Which of these 10 films with (111) faces has a surface energy of 0.569 J/m², within 0.100 J/m²? To answer that, the candidates were calculated one at a time with PBEsol in the unnamed code.

The table below lists the mean nearest-neighbour distance for each candidate, as known from earlier calculations.

| candidate | crystal structure | film | mean nearest-neighbour distance (Å) |
|---|---|---|---|
| Sc6In2O(111) | Fm-3m | 15.4 Å | 2.4009 |
| NaPb3(111) | Cu3Au type | 14.0 Å | 3.3500 |
| In(111) | bcc | 4.3 Å | 3.2272 |
| VIr3(111) | Cu3Au type | 8.8 Å | 2.5440 |
| Fe3Pt(111) | Cu3Au type | 8.5 Å | 2.5675 |
| Ti3Ag(111) | Cu3Au type | 4.7 Å | 2.7291 |
| Sn(111) | fcc | 5.6 Å | 3.1943 |
| PdRu3(111) | Cu3Au type | 4.4 Å | 2.5503 |
| TaCo3(111) | Cu3Au type | 4.1 Å | 2.4191 |
| NiSi2(111) | fluorite | 15.6 Å | 2.3150 |

For films with (111) faces, earlier results suggest a trend: the mean nearest-neighbour distance and the surface energy tend to move in opposite directions, so those with a larger mean nearest-neighbour distance mostly have a lower surface energy. This guides which one to pick.

The first candidate is TaCo3(111), and its surface energy comes out at 3.004 J/m². That is too high, so the next candidate should have a larger mean nearest-neighbour distance: NaPb3(111), with a mean nearest-neighbour distance of 3.3500 Å. It gives 0.391 J/m². From a linear estimate based on the last two results, a mean nearest-neighbour distance of about 3.2866 Å is needed. Among the remaining crystals In(111), at 3.2272 Å, is nearest to that. It gives 0.565 J/m². That is close enough to 0.569 J/m², so the search stops with this crystal.